Target: a bulk modulus of 54.48 GPa, within 4.00 GPa, among 10 crystals that contain lead. Candidates are calculated sequentially with MACE-MPA-0 in MACE. Each candidate's mean nearest-neighbour distance has already been calculated. The values are summarised in the table below.

| candidate | structure | mean nearest-neighbour distance (Å) |
|---|---|---|
| CdSnPb4Te6 | P-3m1 | 3.2030 |
| Ba2HfPbO6 | Fm-3m | 2.2791 |
| Ge6SnPb | Pm | 2.5320 |
| LiTbPb | half-Heusler | 2.8841 |
| SiGePbN4 | Pm | 1.8380 |
| SrGe2PbO6 | Fm-3m | 2.1061 |
| Ge2Sn2Pb3C3 | P3m1 | 2.3653 |
| Cu6PbSb | P4/mmm | 2.7509 |
| Si3Pb | P-4m2 | 2.4746 |
| TaPb2BiO6 | R-3 | 2.1681 |

The search draws on a trend seen in earlier results for crystals that contain lead, where a larger mean nearest-neighbour distance mostly comes with a lower bulk modulus.

The search starts with Ba2HfPbO6. Its bulk modulus comes out at 136.35 GPa.

As the value exceeds the target, a crystal with a larger mean nearest-neighbour distance is chosen next. This is CdSnPb4Te6, at 3.2030 Å, and the result is 39.19 GPa.

The result lies below the target. We therefore move to a smaller mean nearest-neighbour distance and try LiTbPb (2.8841 Å), which gives 47.21 GPa.

The last two results, joined by a straight line, indicate a mean nearest-neighbour distance of around 2.5950 Å. The closest candidate still available is Ge6SnPb (2.5320 Å). Its result is 53.05 GPa.

With this result inside the tolerance, the crystal sought has been found.